One candidate at a time, PBEsol calculations in GPAW give the work function of 11 films that contain copper, with the aim of reaching 4.19 eV within 0.05 eV. The table below collects the mean nearest-neighbour distance of the candidates, as found in earlier calculations.

| candidate | crystal structure | film | mean nearest-neighbour distance (Å) |
|---|---|---|---|
| Al2CuPt(100) | P2_1 | 14.2 Å | 2.49 |
| Al3NiCu(11-20) | P3m1 | 8.1 Å | 2.41 |
| CoCu(0001) | – | 8 Å, Cu at the surface | 2.42 |
| Cu2Ag(11-20) | P-3m1 | 5.4 Å | 2.48 |
| In4Cu(110) | Ccce | 10.9 Å | 2.66 |
| MgAl2Cu(001) | Cmcm | 14.2 Å | 2.53 |
| TaAl2Cu2(0001) | – | 10 Å, Ta at the surface | 2.48 |
| Mg2Cu2SnSb(100) | Pmn2_1 | 6.5 Å | 2.61 |
| CoNiCu(100) | Imm2 | 6.2 Å | 2.38 |
| SrGaCu2(11-20) | R-3m | 8.4 Å | 2.58 |
| CrCuSe2(11-20) | R3m | 5.5 Å | 2.37 |

Since earlier results for films that contain copper show that those with a larger mean nearest-neighbour distance mostly have a smaller work function, the mean nearest-neighbour distance of each candidate offered a guide to where its work function would lie. For the first candidate, Al2CuPt(100), the calculated work function is 4.76 eV. The result lies above the target. The next candidate therefore has a larger mean nearest-neighbour distance: Mg2Cu2SnSb(100), at 2.61 Å, which gives 4.18 eV. This is the crystal sought, since its result meets the target of 4.19 eV.